The question now is at which strain along [100] under uniaxial stress the density of MnFe2O4 (spinel) reaches 5.17 g/cm³, to within 0.01 g/cm³. I answer it with PBE calculations in VASP. For this question I work with the settings -4.5, -3, -1.5 and 0 % only, because those are the ones at which a run can be done.

I begin at -3 %, which gives 5.13 g/cm³. Since the value is too low and stretching a crystal usually lowers its density, I shift to -4.5 %. The result there is 5.17 g/cm³. That meets the target 5.17 g/cm³ within the tolerance, and I stop.